## Finding a target maximum zone-centre phonon frequency without LO shift among crystals that contain tellurium

The goal is a crystal with a maximum zone-centre phonon frequency without LO shift of 258.6 cm⁻¹. A deviation of up to 10.0 cm⁻¹ is accepted. There are 13 crystals that contain tellurium to choose from. We calculate them one by one with Stillinger-Weber in LAMMPS 22 Jul 2025. The known mean atomic mass of the candidates is as follows.

| candidate | mean atomic mass (u) |
|---|---|
| Zn7HgTe2S6 (P3m1) | 69.1 |
| ZnCdHgTe3 (Cm) | 126.9 |
| Hg3TeSeS (P3m1) | 140.1 |
| Cd4HgTe5 (I-4) | 128.8 |
| Zn4Cd4Te5S3 (P3m1) | 90.3 |
| Zn4Te2SeS (Cm) | 78.5 |
| Hg3Te2Se (I-4m2) | 156.0 |
| Cd8TeSe3S4 (P3m1) | 87.0 |
| Cd2Hg3Te2Se3 (R3m) | 131.9 |
| Zn2TeS (P6_3mc) | 72.6 |
| Zn4HgTe5 (R3m) | 110.0 |
| Zn3Hg2Te5 (I-4m2) | 123.5 |
| Zn4CdTeS4 (R3m) | 63.0 |

Earlier work on crystals that contain tellurium shows a trend. A higher mean atomic mass mostly comes with a lower maximum zone-centre phonon frequency without LO shift. The next candidate is chosen with this in mind.

1. For Zn7HgTe2S6, the first candidate, the maximum zone-centre phonon frequency without LO shift is 446.2 cm⁻¹.
2. Since the result is too high, Cd4HgTe5 comes next. Its mean atomic mass of 128.8 u is higher. The calculation gives 200.4 cm⁻¹.
3. By a straight line through the last two results, the target needs a mean atomic mass of about 114.7 u. We pick Zn4HgTe5, whose mean atomic mass of 110.0 u is closest. It gives 275.3 cm⁻¹.
4. A linear estimate from the last two results points to a mean atomic mass near 114.2 u. The closest remaining candidate is Zn3Hg2Te5 (123.5 u). Its result is 272.5 cm⁻¹.
5. The value exceeds the target. A higher mean atomic mass is called for. ZnCdHgTe3 has 126.9 u and gives 259.3 cm⁻¹.

This is the crystal that was looked for. The search took five runs.